Density of states near the Fermi level across crystals that contain niobium and the search for a target value

The task is to pick out, from 15 crystals that contain niobium, a crystal whose density of states near the Fermi level is 0.603 states/eV per atom within 0.030 states/eV per atom. Each candidate is calculated in turn with r2SCAN, using GPAW 26.7.0. We already have the volume per atom of each candidate from earlier calculations. I have listed them here:

```
candidate    structure  volume per atom (Å³)
NbGe       zinc blende                 24.67
NbRe2Mo           C2/m                 15.66
TiNbWC3           P3m1                 10.56
NbMoCN              Pm                 10.61
Nb2W2Mo             Cm                 16.58
Nb2AsC        P6_3/mmc                 14.34
NbMo         CsCl type                 16.71
Nb2AlC        P6_3/mmc                 14.52
TaNbN2            Imm2                 10.80
TaNbSi2         P4/mmm                 16.95
NbRe              Cmmm                 16.12
NbMoSi2           R-3m                 16.23
Ta3Nb             Cmmm                 18.14
NbCrGe            P3m1                 15.74
NbPt              Pmma                 16.25
```

Among crystals that contain niobium, a larger volume per atom has mostly gone with a higher density of states near the Fermi level in earlier results. That helped decide which candidate to try. The first calculation, for TiNbWC3, gave 0.363 states/eV per atom. Too low, so the search moved to a larger volume per atom. The next candidate, Nb2AlC with 14.52 Å³, gave 0.377 states/eV per atom. That is too low, so the next candidate has a larger volume per atom: TaNbSi2, with 16.95 Å³. It gave 0.587 states/eV per atom. Since that is close enough to 0.603 states/eV per atom, this crystal is the one the search was meant to find, and the search ends after three runs.